I looked for a crystal among 10 crystals that contain silicon whose volume per atom is 26.57 Å³, allowing 0.60 Å³ either way, using r2SCAN in VASP on one candidate at a time. The mean atomic mass is already known for every candidate and is listed below.

| candidate | structure | mean atomic mass (u) |
|---|---|---|
| Si6Ge3Sn7 | Pm | 76.1 |
| Zr3Ru2MoSi3 | Amm2 | 72.9 |
| HfTiMoSi6 | P2 | 54.5 |
| Pd2SiGe | Pmc2_1 | 78.4 |
| GeSiC2 | P6_3mc | 31.2 |
| SiGe2Pb | R3m | 95.1 |
| VWSi2Ge2 | P4/mmm | 72.7 |
| Si7Ge3Sn2 | P3m1 | 54.3 |
| La6Ag2SiGeS14 | P3 | 66.6 |
| SiPbO4 | I4_1md | 49.9 |

Earlier results for crystals that contain silicon show that those with a higher mean atomic mass mostly have a larger volume per atom. I use this to guide the choice. Starting with GeSiC2, I obtain a volume per atom of 11.19 Å³. The result is too low. Next is Si6Ge3Sn7, whose mean atomic mass is higher at 76.1 u, and it gives 26.71 Å³. So this is the one, found after two runs.